The task: find the strain along [001] under uniaxial stress at which AlN (zinc blende) has a uniaxial stress of -1.015 GPa, within 0.200 GPa. We calculate with CHGNet 0.3.0+D3(BJ) in the chgnet package. Here the calculation accepts only a few settings, namely -2, -1, +1 and +2 %.

Our first setting is -2 %. It gives -1.561 GPa. The value so far is too low. Since more stretching needs more tensile stress, we move to +1 %, which gives 1.091 GPa.

A linear estimate from the last two runs points to about -1.4 %. We run at -1 %, the closest setting we have, and get -0.916 GPa. That value lies close enough to the target, -1.015 GPa, and we stop after three runs.